Searching crystals of space group I4_1md for a target elastic constant C11

We have 12 crystals of space group I4_1md and want the one whose elastic constant C11 is 410 GPa, within 20 GPa. Each candidate gets its own SevenNet-0 calculation in SevenNet 0.13.0, one after another. From earlier calculations we already know the mean nearest-neighbour distance of each candidate, which is listed here:

| candidate | mean nearest-neighbour distance (Å) |
|---|---|
| NbP | 2.5328 |
| CrMoB2 | 2.0323 |
| WAs | 2.5637 |
| LaAuSi | 2.7678 |
| NbAs | 2.6384 |
| RuWO4 | 1.9817 |
| FeMoB2 | 2.0109 |
| TiMoB2 | 2.0956 |
| TaAs | 2.6257 |
| NbN | 2.2482 |
| TaN | 2.2385 |
| Al2TeS2 | 2.3365 |

We lean on earlier results for crystals of space group I4_1md here, which show that those with a larger mean nearest-neighbour distance mostly have a lower elastic constant C11. We start with TiMoB2, and its elastic constant C11 comes out as 367 GPa. The value is too low. The next choice is therefore FeMoB2, which has a smaller mean nearest-neighbour distance of 2.0109 Å, and its result is 334 GPa. For FeMoB2 the rule of thumb fails, and the result drifts away from the target. So the mean nearest-neighbour distance isn't everything, and we carry on. We're below the target, so we pick RuWO4, whose mean nearest-neighbour distance of 1.9817 Å is smaller. That gives 411 GPa. That matches the target of 410 GPa, so this is the crystal the search was after.